## Setting the density of states near the Fermi level of HfNb3O8 (R-3m) by biaxial strain in the (0001) plane

At which biaxial strain in the (0001) plane does the density of states near the Fermi level of HfNb3O8 (R-3m) reach 0.64 states/eV per atom, within 0.02 states/eV per atom? PBEsol calculations in the unnamed code answer this. The accessible settings are limited to -2, -1, 0, +1 and +2 %.

The first run, at -1 %, gives 0.76 states/eV per atom. This is too high, and a single run does not show which way to go. A second run at +1 % gives 0.56 states/eV per atom. A straight line through the last two runs reaches the target at about +0.2 %. The nearest available setting, 0 %, gives 0.64 states/eV per atom. This matches the target within the tolerance. The search ends here, after three runs.